We look for the biaxial strain in the (0001) plane that gives Sc4AlN5 (R-3m) a mean nearest-neighbour distance of 2.204 Å, to within 0.003 Å, using PBE in VASP. The setup allows runs at -3.6, -2.4, -1.2 and 0 % and at no other settings.

First run at -1.2 %: 2.195 Å. The value so far is too low. Since stretching a crystal usually moves its atoms apart, the next run moves to 0 %, which gives 2.209 Å. Between the neighbouring settings -1.2 % and 0 %, the result passes 2.204 Å, but neither run lands within the tolerance. The closest setting is 0 % with 2.209 Å. A linear estimate places the target at roughly -0.4 %.